Tuning the density of LaGaO3 (cubic perovskite) by pressure

Goal: find the pressure that brings the density of LaGaO3 (cubic perovskite) to 7.37 g/cm³, give or take 0.01 g/cm³. Method: PBEsol, code: VASP. The setup allows runs at 0, 2, 4 and 6 GPa and at nothing in between.

At 4 GPa the result is 7.52 g/cm³.

The value so far is too high. Since pressure raises the density, the next setting to try is 0 GPa, which gives 7.37 g/cm³. That meets the target of 7.37 g/cm³ within the tolerance, so no further runs are needed.